Among 10 crystals of space group P3m1 that contain sulfur, which one comes to a band gap of 0.583 eV, within 0.070 eV? To find out, LDA calculations are run in GPAW, one crystal at a time.

The table below collects the formation energy for every candidate, as found in earlier calculations.

| candidate | formation energy (eV/atom) |
|---|---|
| ReMoSe2S2 | -0.6147 |
| Zn8SeS7 | -0.8768 |
| PtSnS4 | -0.5194 |
| NbWSe2S2 | -0.9390 |
| Al4SeS3 | -0.8837 |
| Mg2Zn2SeS3 | -1.1368 |
| Cd8SeS7 | -0.6682 |
| TaSn4SeS9 | -0.6050 |
| Zn3BeS4 | -0.9496 |
| Hg8SeS7 | -0.2730 |

Earlier results for crystals of space group P3m1 that contain sulfur show that those with a higher formation energy mostly have a smaller band gap. This guides the choice of the next candidate.

1. We start with ReMoSe2S2. Its band gap comes out as 0.000 eV.
2. Below the target. Next is Cd8SeS7, with a formation energy of -0.6682 eV/atom, which is lower. The calculation gives 0.610 eV.

Since this lies within the tolerance, the search ends with this crystal.